The task is to pick out, from 11 films that contain silicon, one that has an ionisation energy of 5.19 eV within 0.10 eV. We calculate the ionisation energy for a single candidate at a time with r2SCAN, run in VASP. The geometry of each crystal was taken from a previous relaxation, which used PBE as its method.

For each candidate we also know the band gap from previous calculations. These values are collected in the following table.

| candidate | crystal structure | film | band gap (eV) |
|---|---|---|---|
| Si2Ge(010) | Imm2 | 5.9 Å, H-capped | 1.8 |
| SiGe5(100) | Imm2 | 4.0 Å, H-capped | 2.2 |
| Si4SeO7(110) | – | 12 Å, Se at the surface | 3.1 |
| Si3Ge(001) | C2/m | 13.4 Å, H-capped | 1.2 |
| WSiC2(11-20) | R3m | 6.2 Å | 0.2 |
| Si5S2O8(001) | – | 9 Å, S at the surface | 3.3 |
| Si5Ge(11-20) | P3m1 | 7.8 Å, H-capped | 1.5 |
| SiGe2Sn3C6(010) | Cm | 15.3 Å | 0.6 |
| Si2Ge2SnC(010) | Cm | 7.4 Å | 0.4 |
| SiGe(110) | zinc blende | 11.9 Å, H-capped | 1.3 |
| Si3GeO8(100) | Cmmm | 9.1 Å | 3.5 |

To choose among the candidates, we rely on earlier results for films that contain silicon. In those, a larger band gap has mostly been accompanied by a higher ionisation energy. We begin with SiGe(110), whose ionisation energy comes out as 4.65 eV. To bring the value up toward the target, we pick a crystal with a larger band gap, namely Si2Ge(010) with 1.8 eV. It yields 5.03 eV. A linear estimate from the last two results gives a band gap of about 2.0 eV. The closest remaining candidate is SiGe5(100), at 2.2 eV. The result is 5.16 eV. This crystal therefore meets the target of 5.19 eV within the tolerance, and the search stops after three runs.